Calculations with r2SCAN+D3(BJ)-ATM in the unnamed plane-wave code determine the defect formation energy of 9 point defects in crystals that contain cadmium, one at a time, until one comes to 1.886 eV, within 0.300 eV.

Earlier calculations provide the maximum shift of a host atom of all candidates. They are listed here.

| candidate | crystal structure | defect | max. shift of a host atom (Å) |
|---|---|---|---|
| Mg2ZnCdO4 | Pmm2 | O vacancy (site 2 of 4), cell of 31 atoms | 0.35 |
| CdO | P4_2/mnm | O interstitial, cell of 33 atoms | 0.86 |
| Zn2CdO3 | P6_3mc | O vacancy (next to 3 Cd and 1 Zn), cell of 47 atoms | 0.29 |
| Cd2SnO4 | Pbam | O vacancy (5-fold site), cell of 27 atoms | 0.12 |
| Al4CdP4Se | R3m | P vacancy (site 3 of 4), cell of 39 atoms | 0.36 |
| CdHg2Te2Se | P3m1 | Se-on-Te antisite (next to 1 Cd and 3 Hg), cell of 24 atoms | 0.16 |
| ScInCdO4 | R3m | Cd vacancy, cell of 48 atoms | 0.11 |
| BeCd3Se2S2 | Cmm2 | F interstitial, cell of 33 atoms | 2.05 |
| Be4CdSe2S3 | R3m | Be-on-S antisite (site 1 of 3), cell of 40 atoms | 0.12 |

The choice among point defects in crystals that contain cadmium is guided by earlier results. Within point defects in crystals that contain cadmium, a larger maximum shift of a host atom mostly comes with a lower defect formation energy.

A first calculation for the O vacancy in Mg2ZnCdO4 yields 5.600 eV.

The result exceeds the target. The O interstitial in CdO, whose maximum shift of a host atom is larger at 0.86 Å, follows and gives 0.889 eV.

Too low, so the search moves to a smaller maximum shift of a host atom. The P vacancy in Al4CdP4Se, with 0.36 Å, gives 4.637 eV.

Closest result: the O interstitial in CdO, with 0.889 eV. According to the results and the search rule, the wanted maximum shift of a host atom lies between 0.36 Å and 0.86 Å. None of the untried candidates has a value there.